Finding the share of Ga replaced by Al that gives Ga3InSb4 (Pmm2) a chosen Poisson's ratio

In this search, the setting that changes is the share of Ga replaced by Al, and the goal is a Poisson's ratio of 0.295 for Ga3InSb4 (Pmm2), within 0.001. All runs use MACE-MPA-0 in MACE 0.3.16. Only the following settings can be computed: 0, 33.3, 66.7 and 100 %.

We begin at 33.3 %, which gives 0.289.

Since the result lies below the target and one run says nothing about the trend, a second run follows at 66.7 %. The result is 0.295.

This result is within the tolerance, which brings the search to an end.